### A hunt through crystals that contain sodium for a target minimum direct gap

Out of 12 crystals that contain sodium, which one comes to a minimum direct gap of 0.73 eV, within 0.10 eV? We check the candidates one after another with PBEsol in Quantum ESPRESSO 7.5. The table below gives the mean atomic mass, which is known for all candidates:

```
candidate	structure	mean atomic mass (u)
NaTlO	P6_3mc	81
Na2TaNbO6	P4/m	42
Na3VO4	I-42m	23
Na2H3CO4F	P2_1/m	13
NaTaO2	P6_3/mmc	59
NaLa2TaO6	P2_1/c	58
NaSbO3	P4/mbm	39
NaBiTeSe	P3m1	110
Na2LiCuSe2	P-6m2	46
Na2TaNbO6	Amm2	42
Na2SiO3	Cmc2_1	20
NaYSO	P3m1	40
```

Past results for crystals that contain sodium point the way, since a higher mean atomic mass in these crystals has mostly come with a smaller minimum direct gap. We start with Na2H3CO4F, which comes out at 5.13 eV. That is too high, so the next pick has a higher mean atomic mass: NaBiTeSe, at 110 u. It gives 0.79 eV. That settles it: this crystal is the one we were after.